Target net spin moment per atom among crystals that contain chromium

We want to find, among 9 crystals that contain chromium, one with a net spin moment per atom of 0.75 μB, give or take 0.03 μB. Candidates are calculated one after another with PBEsol in GPAW 26.7.0. The mean nearest-neighbour distance of each candidate is already known from earlier calculations and is listed below.

| candidate | mean nearest-neighbour distance (Å) |
|---|---|
| VCrSb2 (P-3m1) | 2.68 |
| Cr3Ag2TeS6 (P-62m) | 2.35 |
| Mg2CrB6 (P6/mmm) | 1.95 |
| MnCr2CoGe2 (P3m1) | 2.44 |
| Rb2CrTlF6 (Fm-3m) | 2.23 |
| Nb2Cr2C3 (I4/mmm) | 2.05 |
| HfCr (WC type) | 2.78 |
| CrFeTeSe (P3m1) | 2.52 |
| Ti2CrAl12Mo (P4/mmm) | 2.68 |

For crystals that contain chromium, previous results suggest that the net spin moment per atom is usually larger when the mean nearest-neighbour distance is larger. This steers the search. Starting with VCrSb2, the result is 1.00 μB. Too high, then, so we look for a smaller mean nearest-neighbour distance and pick CrFeTeSe (2.52 Å). The result is 1.00 μB. Since the value is too high, a crystal with a smaller mean nearest-neighbour distance comes next. That is MnCr2CoGe2, at 2.44 Å, and it yields 0.70 μB. The search has ended without a match. Going by the results so far and the rule that guided the search, the crystal we are after should have a mean nearest-neighbour distance between 2.44 Å and 2.52 Å, but none of the untried candidates falls in that range. The nearest result was for MnCr2CoGe2, at 0.70 μB.